This section determines, by PBEsol calculations in VASP, the share of O replaced by S for which the lattice parameter a of Li3AlGa2O6 (C2/m) is 5.873 Å, within 0.050 Å. The admissible settings for a run are limited to 0, 16.7, 83.3 and 100 %.

The initial run is made at 16.7 % and gives 5.115 Å.

With the value too low and the trend unknown, the next run is placed at 83.3 %, giving 5.896 Å.

This result lies within the tolerance, and the search ended.